## Selecting from films with (010) faces by target electron affinity

Target: an electron affinity of 4.01 eV, within 0.06 eV, among 9 films with (010) faces. Each candidate is calculated in turn using PBEsol in GPAW 26.7.0. Earlier calculations supply the band gap for the candidates, tabulated here.

```
candidate	crystal structure	film	band gap (eV)
Na2CdCl4(010)	Pbam	11.8 Å	3.8
Cd2SnO4(010)	Pbam	14.9 Å	0.6
CsSO2F(010)	Pnma	12.6 Å	4.2
Ga3SbAs2(010)	Imm2	18.5 Å	0.5
AlGa2InS6(010)	Cm	5.5 Å	1.6
AgBiO2(010)	C2/m	7.1 Å	1.7
CsInTe3(010)	P2_1/c	13.3 Å	1.2
SiSn(010)	Amm2	12.7 Å, H-capped	0.8
Al6As5P(010)	Cm	18.0 Å	0.9
```

Earlier results suggest that, within films with (010) faces, the electron affinity is mostly smaller where the band gap is larger. This informs the next choice.

Candidate one is Al6As5P(010): 4.53 eV. The last result is too high, so a crystal with a larger band gap comes next: AlGa2InS6(010), at 1.6 eV. It gives 4.35 eV. That is too high. The next candidate has a larger band gap: AgBiO2(010) (1.7 eV), which gives 3.21 eV. Search closed without a match. On the results so far and the rule guiding the search, the wanted crystal should have a band gap between 1.6 eV and 1.7 eV, but none of the untried candidates falls within that range. The nearest result was that of AlGa2InS6(010), at 4.35 eV.